Setting the band gap of HfSi2SnO8 (I-4m2) through the choice of biaxial strain in the (110) plane

At which biaxial strain in the (110) plane does the band gap of HfSi2SnO8 (I-4m2) reach 1.89 eV, within 0.02 eV? LDA calculations in SIESTA answer this. Geometries come from an earlier relaxation with PBE. Runs can be done only at 0, +1, +2 and +3 %.

The first run, at +2 %, gives 2.03 eV.

The value is too high, and with only one run the direction is open, so a second run is made at +3 %. Result: 1.89 eV.

That meets the target 1.89 eV within the tolerance. Search complete after two runs.